## Finding the biaxial strain in the (0001) plane that gives Ga3As2P (P3m1) a chosen mean nearest-neighbour distance

The task is to find the biaxial strain in the (0001) plane at which the mean nearest-neighbour distance of Ga3As2P (P3m1) reaches 2.4726 Å, within 0.0005 Å. Calculations with GFN1-xTB in tblite 0.8.0 answer it. Settings are fixed in advance. They are -1.5, -0.75, 0, +0.75 and +1.5 %, and runs are possible at these only.

The opening run uses 0 %. It yields 2.4670 Å. The value so far is too low. It is known that stretching a crystal usually moves its atoms apart. The next setting is therefore +1.5 %. It gives 2.4735 Å. The results at 0 % and +1.5 % bracket the target. So +0.75 %, which lies between, is tried next. It gives 2.4723 Å. This lies within the tolerance. The search took three runs.

All runs are collected below. The order is the order of calculation.

| strain (%) | mean nearest-neighbour distance (Å) |
|---|---|
| 0 | 2.4670 |
| 1.5 | 2.4735 |
| 0.75 | 2.4723 |